**Crystals that contain gallium screened for a target effective hole mass**

The task is to find a crystal among 13 crystals that contain gallium whose effective hole mass is 0.14 mₑ. A deviation of 0.01 mₑ is allowed. We calculate one candidate after another with GLLB-SC in GPAW 26.7.0. The crystal structures were relaxed beforehand with PBE+D3(BJ).

Earlier calculations give the band gap of every candidate. These values are listed below.

\begin{tabular}{lrr}
\hline
candidate & structure & band gap (eV) \\
\hline
Ga4SeS3 & P-6m2 & 2.248 \\
GaSe & P6\_3mc & 1.505 \\
GaInTeSe & Cm & 0.764 \\
Ga4Se3S & P-6m2 & 1.532 \\
Ga2TeSe & P-6m2 & 0.502 \\
GaInSeS & P3m1 & 1.446 \\
Ga2In6Se5S3 & P3m1 & 1.098 \\
Ga2SeS & P-6m2 & 1.906 \\
GaS & P6\_3/mmc & 2.594 \\
GaInSe2 & P6\_3mc & 0.974 \\
GaIn3Se3S & P3m1 & 1.073 \\
Ga4TeSe2S & P2/m & 1.445 \\
Ga2TeSe & Cm & 1.293 \\
\hline
\end{tabular}

Earlier data on crystals that contain gallium help here. In these, the effective hole mass is mostly larger where the band gap is larger. This tells us which candidate to try. The first candidate is Ga2In6Se5S3. Its effective hole mass comes out as 0.28 mₑ. Too high. We move to a smaller band gap and choose Ga2TeSe (P-6m2) (0.502 eV). The result is 0.14 mₑ. The tolerance is met. We have found the crystal we were looking for.